I sought the share of Hf replaced by W at which the density of states near the Fermi level of HfC (rock salt) reaches 0.288 states/eV per atom within 0.007 states/eV per atom, using PBEsol calculations in VASP. Calculations can be carried out only at the following settings: 0, 6.25, 12.5 and 25 %.

The initial calculation at 0 % resulted in 0.150 states/eV per atom. My first run, at an end of the range of settings, fell short of the target. With every remaining setting on one side of it, I continued with 6.25 % and obtained 0.188 states/eV per atom. A straight line through the last two runs reaches the target at about 22.7 %. The nearest available setting is 25 %, which gave 0.286 states/eV per atom. This lies within the tolerance around the target of 0.288 states/eV per atom, so I ended the search after three runs.